Among 11 crystals that contain niobium we look for a crystal whose minimum direct gap is 1.32 eV to within 0.09 eV. Each candidate is calculated separately with LDA, using FLEUR. Structural relaxation preceded the calculations and was done with PBEsol.

For all candidates the mean atomic mass is known in advance:

```
candidate	structure	mean atomic mass (u)
Na2TaNbO6	R-3	41.6
KLiNb2O6	R3	32.8
LiNbO3	R3c	29.6
LaNbPb2O6	Fm-3m	74.2
Li2TaNbO6	R-3	38.4
K2TaNbO6	P4mm	44.8
NaNbSO2	P4/mmm	36.0
CsNbS3	Amm2	64.4
NbSbO4	Cmmm	46.4
NaNbSe2	P6_3/mmc	68.5
TaNbN2	Imm2	75.5
```

For crystals that contain niobium, earlier results suggest that a higher mean atomic mass usually comes with a smaller minimum direct gap, so the choice follows that trend.

The calculation for TaNbN2, the first candidate, gives a minimum direct gap of 0.63 eV. The value is too low. Moving to a lower mean atomic mass, we calculate CsNbS3, whose mean atomic mass is 64.4 u, and obtain 1.57 eV. Linear estimate from the last two results: the target should lie at a mean atomic mass near 67.4 u. The closest remaining candidate is NaNbSe2, with 68.5 u. Its result is 1.17 eV. In all, three runs were made, with 1.32 eV as the aim. The results and the guiding rule narrow the mean atomic mass of the wanted crystal to the range from 64.4 u to 68.5 u. No candidate still untried lies in this range, so the search closes without a match. The best result was NaNbSe2's, at 1.17 eV.